We ask at which pressure the lattice parameter a of TaNb3C4 (C2/m) reaches 10.504 Å, within 0.003 Å, and answer with PBE calculations in CP2K. Runs are available at 0, 1.5, 3 and 4.5 GPa and at no other setting.

A first calculation at 1.5 GPa gives 10.511 Å.

With the value too high, the study turns to the side that the physics favours, because pressure usually shortens the lattice parameters. It runs 3 GPa and obtains 10.494 Å.

No available setting meets the tolerance. The neighbouring settings 1.5 GPa and 3 GPa bracket the target of 10.504 Å, yet both miss it. Of the two, 1.5 GPa comes closest at 10.511 Å. Linear interpolation places the target at about 2.1 GPa.